### Target band gap among crystals of space group P3m1 that contain oxygen

Calculations with LDA in GPAW are made one candidate at a time to find which of 9 crystals of space group P3m1 that contain oxygen has a band gap of 0.932 eV, within 0.200 eV. The geometries used here had been relaxed with r2SCAN. The candidates and their known mean atomic mass are as follows.

```
candidate   mean atomic mass (u)
ZrSi2GeO8                  29.00
Zr2HfPb3O9                 75.10
ZnCdO2                     52.45
Zn2CdHg3O6                 78.41
WSi2GeO8                   36.72
HfSi2GeO8                  36.27
ZrSi3O8                    25.29
TiSi2GeO8                  25.39
Si2GePbO8                  38.67
```

As a guide, earlier data on crystals of space group P3m1 that contain oxygen show that the band gap is mostly smaller for those whose mean atomic mass is higher. Candidate 1 is WSi2GeO8, and the result is 2.502 eV. The result is too high. The next candidate, ZnCdO2, has a higher mean atomic mass (52.45 u) and gives 0.000 eV. This is below the target, so the next candidate has a lower mean atomic mass: Si2GePbO8, with a mean atomic mass of 38.67 u. It gives 0.858 eV. This lies inside the tolerance, which identifies this crystal as the one sought.